The task is to find, among 15 crystals that contain cobalt, one with a Young's modulus of 251.33 GPa ± 4.00 GPa. The candidates are calculated one after another with PET-OMat-S in UPET. The volume per atom of each candidate is known from earlier calculations and is listed below.

\begin{tabular}{lr}
\hline
candidate & volume per atom (Å³) \\
\hline
GdMgCo4 (F-43m) & 14.5 \\
Fe4Co2NiPt (C2/m) & 12.0 \\
Fe2CoSn (F-43m) & 13.3 \\
VMn3Fe4Co4Si4 (P-43m) & 11.1 \\
CoNi2Pt3 (P4/mmm) & 13.4 \\
CoNi2PtB4 (Pm) & 8.7 \\
CoPtSi2 (Pmc2\_1) & 13.5 \\
MnFe2CoNi8 (P4mm) & 11.1 \\
CoPtSi (half-Heusler) & 14.0 \\
TaCo2Rh (P4/mmm) & 13.0 \\
MnFe2Co (R3m) & 10.4 \\
Co3Ni3Pt2 (P4mm) & 12.1 \\
Mn3Co3Si2 (P-4m2) & 11.3 \\
TiCo2Si2 (I4/mmm) & 12.9 \\
Al6Co2Cu3Rh (Cmmm) & 12.7 \\
\hline
\end{tabular}

For crystals that contain cobalt, earlier results suggest that a larger volume per atom usually comes with a lower Young's modulus, so the choice follows that trend.

First, MnFe2CoNi8 is calculated, with a Young's modulus of 236.76 GPa. The last value is too low. Choosing a smaller volume per atom leads to MnFe2Co, with a volume per atom of 10.4 Å³, which gives 251.21 GPa. With a result this close to 251.33 GPa, this crystal is the one looked for, and the search is complete.